The task is to pick from 10 crystals of space group Cm that contain phosphorus the one whose shear modulus comes within 4.00 GPa of 32.18 GPa. Calculations with MACE-MPA-0 in MACE are run for one candidate at a time. We start from what earlier calculations have already established, namely the formation energy of each candidate, given in the table that follows.

| candidate | formation energy (eV/atom) |
|---|---|
| In5Sb2P3 | -0.16 |
| Al2Ga4Sb3P3 | -0.28 |
| TaNbP2 | -0.93 |
| AlGa3In2As5P | -0.33 |
| Ga3BiSbP | -0.16 |
| Ta3AsP2 | -0.75 |
| Ta3NbAs6P2 | -0.51 |
| Al2GaAsP2 | -0.52 |
| GaIn4Sb4P | -0.14 |
| AlGa2Sb3As4P2 | -0.09 |

For crystals of space group Cm that contain phosphorus, earlier results indicate that formation energy and shear modulus mostly run against each other. A higher formation energy tends to mean a smaller value of shear modulus, and we let this steer the search.

We start with GaIn4Sb4P, for which the calculation gives 19.51 GPa. The value lies below the target, so the next candidate should have a lower formation energy. We take Al2Ga4Sb3P3, with -0.28 eV/atom, and obtain 33.22 GPa. This crystal is therefore the one we were looking for.